We seek, among 8 films with (11-20) faces, one with an electron affinity of 2.89 eV (tolerance 0.06 eV). Candidates are calculated one by one with HSE06+D3(BJ)-ATM in the unnamed plane-wave code. The crystal structures had previously been relaxed with PBE.

From earlier calculations, the band gaps of the candidates are as follows.

```
candidate         crystal structure    film  band gap (eV)
CdHgTeS(11-20)                  R3m   4.5 Å          2.312
InGaZnO4(11-20)                 R3m   8.4 Å          2.879
GaInSb2(11-20)                  R3m  11.4 Å          0.983
GaIn3As4(11-20)                 R3m   6.5 Å          1.033
Al3In2Sb5(11-20)                R3m   9.0 Å          1.351
LaY4N5(11-20)                  R-3m   3.5 Å          1.442
Zn2SeS(11-20)                  P3m1   4.0 Å          3.796
Mg3ZnO4(11-20)                 R-3m   6.0 Å          2.895
```

In earlier results for films with (11-20) faces, the band gap and electron affinity mostly move in opposite directions, a larger band gap going with a smaller electron affinity. This shapes the choice.

Starting with GaInSb2(11-20), the calculated electron affinity is 3.87 eV. The result is too high, so a crystal with a larger band gap comes next: CdHgTeS(11-20), with a band gap of 2.312 eV. It gives 3.71 eV. Since the value exceeds the target, we choose a larger band gap: InGaZnO4(11-20) (2.879 eV), which gives 4.22 eV. The result for InGaZnO4(11-20) moved away from the target, against the rule of thumb, so the band gap is not all that counts. The search continues. Since the value exceeds the target, we choose a larger band gap: Zn2SeS(11-20) (3.796 eV), which gives 2.90 eV. The result agrees with the target of 2.89 eV within the tolerance, so this is the crystal sought.